Finding the pressure that gives Ga2BiAs (P-4m2) the density I want

Which pressure brings the density of Ga2BiAs (P-4m2) to 7.82 g/cm³, within 0.01 g/cm³, can be answered with r2SCAN calculations in VASP 6.6.1, and that is what was done here. Runs are only possible at 0, 0.5, 1, 1.5 and 2 GPa, so the answer has to come from one of those settings.

The search begins at 1.5 GPa, which gives 7.96 g/cm³. At this point the result is too high. We know that pressure raises the density, so the search moves to 1 GPa, and that run gives 7.89 g/cm³. From a straight line through the last two runs, the target should be met at around 0.50 GPa. The closest setting is 0.5 GPa, and it gives 7.82 g/cm³. The result is within the tolerance, which ends the search after three runs.